Runs with Stillinger-Weber in LAMMPS 22 Jul 2025 are used to pin down the biaxial strain in the (111) plane at which the volume per atom of ZnSe (zinc blende) equals 23.5 Å³, to within 0.1 Å³. Runs can only be done at 0, +1, +2 and +3 %. Nothing in between is available.

We begin at 0 %, which gives 22.8 Å³. +1 % was chosen next because stretching a crystal usually gives it more volume and the last value was too low. It comes out at 23.0 Å³.

On a straight line through the last two results, the target would lie at about +3.5 %. The nearest setting to hand is +3 %. It gives 23.6 Å³. That is near enough to 23.5 Å³. Search finished after three runs.